I wanted to find the biaxial strain in the (001) plane at which W2MoO9 (Cmmm) had a density of 5.390 g/cm³, to within 0.020 g/cm³, and ran PBE calculations in VASP to find it. The calculations could only be run at -1, 0, +1 and +2 %.

At +2 %, the first result was 5.279 g/cm³.

With the result too low, I used the fact that stretching a crystal usually lowers its density to pick the side of the next step. +1 % gave 5.378 g/cm³.

Since that was close enough to 5.390 g/cm³, no further runs were needed.